To find the pressure at which Ti3GeC2 (P6_3/mmc) has a lattice parameter c of 17.849 Å within 0.007 Å, runs at several settings are calculated with PET-OMat-S in UPET. Calculations are available only at 0, 1.5, 3 and 4.5 GPa.

The search begins at 0 GPa, which gives 17.900 Å. So far the value is too high. It is known that pressure usually shortens the lattice parameters, and this points to 3 GPa as the next setting. The calculation there gives 17.797 Å. The last two runs, joined by a straight line, point to about 1.5 GPa. The nearest setting on offer is 1.5 GPa. It gives 17.845 Å. The target is reached within the tolerance, and the search finishes here.